Out of 9 crystals of space group P-42m, one is sought whose band gap equals 3.301 eV within 0.100 eV. The band gap is computed candidate by candidate with LAK in VASP. The atomic positions and cell shapes had been optimised with PBEsol in advance. The mean atomic mass is already known for every candidate. The table below lists it.

| candidate | mean atomic mass (u) |
|---|---|
| In5CuSe8 | 90.7 |
| ScAlGa2N4 | 33.4 |
| LaScAl4Bi2O12 | 45.1 |
| Ga5CuSe8 | 74.6 |
| YAl2GaN4 | 33.6 |
| AlGa2AsN4 | 37.2 |
| Tl5CuSe8 | 122.7 |
| ScAl2GaN4 | 28.1 |
| MgCd2Cu3P4 | 56.4 |

Earlier results for crystals of space group P-42m show that the mean atomic mass and the band gap mostly move in opposite directions. This trend guides the choice of candidates.

YAl2GaN4 is calculated first. The result is 2.703 eV. This result is too low. A crystal with a lower mean atomic mass is taken next. This is ScAl2GaN4, with a mean atomic mass of 28.1 u, and it gives 3.888 eV. The target lies below this value. The next crystal should have a higher mean atomic mass, and ScAlGa2N4, at 33.4 u, is chosen. Its result is 3.398 eV. This crystal is therefore the one sought, and the search ends.